### Finding a crystal with a wanted surface energy among films that contain rhenium

Goal of this workflow: among 10 films that contain rhenium, find one whose surface energy is within 0.100 J/m² of 3.404 J/m². The candidates are calculated one at a time in VASP at the r2SCAN level. For reference, the candidates and their mean nearest-neighbour distances from earlier calculations are:

```
candidate      crystal structure    film  mean nearest-neighbour distance (Å)
ReTe2(001)                  Pa-3   9.8 Å                                 2.63
AgReO4(001)               I4_1/a  11.3 Å                                 1.87
MgReN2(11-20)           P6_3/mmc   7.2 Å                                 2.04
ReW3(010)                   Immm   8.9 Å                                 2.67
HfReSi(10-10)              P-62m   6.0 Å                                 2.55
AlRe2B2(110)                Cmmm   8.8 Å                                 2.09
RuRe3(100)                  Imm2   4.1 Å                                 2.50
CsReO4(001)             I4_1/amd  11.0 Å                                 1.96
NaReO4(001)               I4_1/a   5.8 Å                                 1.86
ReTeS(001)                 F-43m   5.0 Å                                 2.46
```

Among films that contain rhenium, a larger mean nearest-neighbour distance has mostly gone with a higher surface energy in earlier results, and the search uses this to choose candidates.

We start with AlRe2B2(110), which gives 3.006 J/m². Too low, so we pick a candidate with a larger mean nearest-neighbour distance. RuRe3(100) has 2.50 Å and gives 3.491 J/m². This is the crystal we were looking for, and the search ends here.